Search among crystals that contain selenium for a wanted minimum direct gap

One candidate at a time, the minimum direct gap is calculated with PBEsol in GPAW 26.7.0 until one of 8 crystals that contain selenium gives 1.141 eV within 0.090 eV. Each candidate's mean atomic mass is already available:

```
candidate          mean atomic mass (u)
ZnCd2Se3 (Imm2)                   87.85
MgZn2Te2Se (Imm2)                 81.54
LiInSe2 (P-4m2)                   69.93
BiSbTe2Se2 (Cm)                  123.98
SiSeS (P1)                        46.37
PbSeO4 (C2/c)                     58.36
Cd6Te5Se (P3m1)                  115.95
Zn5PbSe4S2 (Cm)                   76.18
```

Guide for the search: in crystals that contain selenium, earlier results pair a higher mean atomic mass mostly with a smaller minimum direct gap.

Run 1: PbSeO4. Result 3.403 eV.

A higher mean atomic mass should lower the result. Candidate Cd6Te5Se (115.95 u) gives 0.398 eV.

A lower mean atomic mass should raise the result. Candidate ZnCd2Se3 (87.85 u) gives 0.618 eV.

Being below the target, this result points to a crystal with a lower mean atomic mass. LiInSe2, whose mean atomic mass is 69.93 u, gives 1.189 eV.

This crystal meets the target within tolerance, found after four runs. End of search.